The maximum atomic spin moment of films with (100) faces that contain silicon: locating a crystal with a wanted value

The task is to find which of 13 films with (100) faces that contain silicon has a maximum atomic spin moment of 2.0 μB, within 0.1 μB. For this, the maximum atomic spin moment of one candidate after another is calculated with r2SCAN, using the unnamed code. For the relaxation of the crystal structures, which was done before these calculations, PBEsol had been used.

The table below gives the density of states near the Fermi level for each candidate, as obtained in earlier calculations.

| candidate | crystal structure | film | DOS within 0.2 eV of the Fermi level (states/eV per atom) |
|---|---|---|---|
| Co3Ru3Si3Ge2Pb(100) | – | 14 Å, Pb at the surface | 0.469 |
| ZrTiCoSi2(100) | I-4m2 | 5.6 Å | 0.492 |
| YMnSi(100) | P4/nmm | 9.7 Å | 0.633 |
| ThFe2Si2(100) | I4/mmm | 6.0 Å | 0.713 |
| Co3PdRu3Si3Ge2(100) | – | 14 Å, Pd at the surface | 0.363 |
| ThFe2SiC(100) | Cmcm | 7.7 Å | 0.634 |
| ThCo2Si2(100) | I4/mmm | 8.0 Å | 0.514 |
| FeMoSi2(100) | P2_1 | 9.3 Å | 0.560 |
| CoRuSiGe(100) | P2_1 | 4.6 Å | 0.662 |
| Co2Si(100) | Pnma | 9.6 Å | 0.683 |
| Th5Mn4Pd6Si10(100) | – | 10 Å, Mn at the surface | 0.541 |
| Co3Ru3Si3Ge2Sn(100) | – | 14 Å, Sn at the surface | 0.421 |
| Co5Si3Ge2(100) | C2/m | 17.9 Å | 0.446 |

Among films with (100) faces that contain silicon, a higher density of states near the Fermi level has mostly been found together with a larger maximum atomic spin moment in earlier results. The search is guided by this rule. The calculation is first made for CoRuSiGe(100), giving 1.2 μB. This result is too low, so a crystal with a higher density of states near the Fermi level is chosen next: ThFe2Si2(100), whose density of states near the Fermi level is 0.713 states/eV per atom. It gives 2.0 μB. This result lies within the tolerance, and the search among the crystals is stopped here after two runs.